The aim was to find which of 10 crystals of two elements has a bulk modulus of 177 GPa to within 5 GPa. Candidates were calculated one after another with the unnamed plane-wave code at the HSE06 level. The mean nearest-neighbour distance of each candidate, as known from earlier calculations, is listed in the following table.

```
candidate,mean nearest-neighbour distance (Å)
TaAs (rock salt),2.61
TaP (rock salt),2.51
TaN (rock salt),2.19
MgS (zinc blende),2.45
ThBi (NiAs type),3.26
CeS (rock salt),2.79
LaS (rock salt),2.93
ZnS (rock salt),2.54
CeO2 (fluorite),2.34
Al2Co (antifluorite),2.42
```

Among crystals of two elements, a larger mean nearest-neighbour distance has been found in earlier results to go mostly with a lower bulk modulus, and the selection was guided accordingly. For LaS, the first candidate, the bulk modulus was calculated as 88 GPa. Since the value fell short of the target, TaAs, with a smaller mean nearest-neighbour distance of 2.61 Å, was calculated next, yielding 174 GPa. With this value, the crystal sought was found, and no further candidates were examined.